The pressure is sought at which Ni3Si (Cu3Au type) has a mean nearest-neighbour distance of 2.4537 Å (tolerance 0.0020 Å). Runs are done with PBEsol in SIESTA 5.4.2. Only 0, 2.5, 5 and 10 GPa are available as settings for the runs.

A first run at 10 GPa gives a value of 2.4195 Å. The result so far is too low, and pressure usually brings the atoms closer together. On that basis the search continues with 2.5 GPa, which returns 2.4453 Å. A straight line through the two latest points meets the target near 0.1 GPa, so 0 GPa is chosen. Result: 2.4537 Å. That meets the target of 2.4537 Å within the set tolerance, so no further runs are needed.